The question here is which of 11 crystals of four elements has an effective electron mass of 0.17 mₑ, within 0.04 mₑ, with the effective electron mass calculated for one candidate at a time at the PBE level in Quantum ESPRESSO. Earlier calculations provide the band gap for every candidate, as summarised below.

```
candidate,band gap (eV)
Zn7Te2Se2S3 (Imm2),0.9
Zn2GeSnN4 (Pc),0.7
Al5InWO12 (P1),2.9
SrMgZnN2 (P2/c),1.1
Hf2SiGeO8 (Cmm2),2.6
Sc2BeP2S (P-6m2),0.4
ScAlIn2N4 (P2/m),0.7
MgAl2SnO6 (R32),1.6
Mg2SiSnO6 (R3),3.4
Zn2WMoO8 (I-4),2.7
ZnBeCdTe3 (P3m1),1.1
```

For crystals of four elements, earlier results show that the band gap and the effective electron mass mostly rise together, with a larger band gap usually coinciding with a larger effective electron mass, and the search made use of this. Beginning with Zn2WMoO8, one obtains an effective electron mass of 1.11 mₑ. The value lies above the target, which points to a candidate whose band gap is smaller. For MgAl2SnO6, with 1.6 eV, the result is 0.31 mₑ. Too high a result leads next to SrMgZnN2, whose band gap of 1.1 eV is smaller, and the calculation gives 0.15 mₑ. This value matches the target of 0.17 mₑ within the tolerance, so this crystal is the one sought.